The aim is to find, among 12 crystals that contain molybdenum, one with a volume per atom of 10.1 Å³ to within 0.2 Å³. Candidates are calculated one after another using PBEsol in Quantum ESPRESSO 7.5. The table below gives the mean atomic mass of each candidate, which is available in advance.

\begin{tabular}{lrr}
\hline
candidate & structure & mean atomic mass (u) \\
\hline
Ta3Mo5 & Pmmm & 127.82 \\
Al5Mo & P6\_322 & 38.48 \\
TiCo6Mo & P4/mmm & 62.18 \\
Hf2NbMoN4 & P-6m2 & 75.23 \\
HfNbCr2Mo4 & P4/mmm & 94.90 \\
W3Mo5 & C2 & 128.91 \\
NbMo3N4 & P-3m1 & 54.60 \\
TiMo2N3 & P-6m2 & 46.96 \\
MgMoN2 & P6\_3/mmc & 37.07 \\
AlMoN2 & P-3m1 & 37.74 \\
GaMoAs & I4mm & 80.20 \\
Au2MoO4 & spinel & 79.13 \\
\hline
\end{tabular}

Previous results show a trend within crystals that contain molybdenum: a higher mean atomic mass mostly goes with a larger volume per atom. The search uses this to choose. Calculation begins with HfNbCr2Mo4, which gives 15.0 Å³. Because the last result is too high, MgMoN2 is chosen next for its lower mean atomic mass, 37.07 u. It yields 9.5 Å³. According to a linear estimate from the last two results, the target corresponds to a mean atomic mass of about 43.38 u. The nearest remaining candidate is TiMo2N3, at 46.96 u, which yields 9.7 Å³. The last two results, on a straight line, point to a mean atomic mass near 66.74 u. Among the candidates not yet calculated, TiCo6Mo (62.18 u) lies nearest and gives 11.0 Å³. Joining the last two results by a straight line gives a mean atomic mass of roughly 51.64 u for the target. With a mean atomic mass of 54.60 u, NbMo3N4 is the closest of those left, and its result is 10.0 Å³. That crystal meets the target of 10.1 Å³, and the search stops here.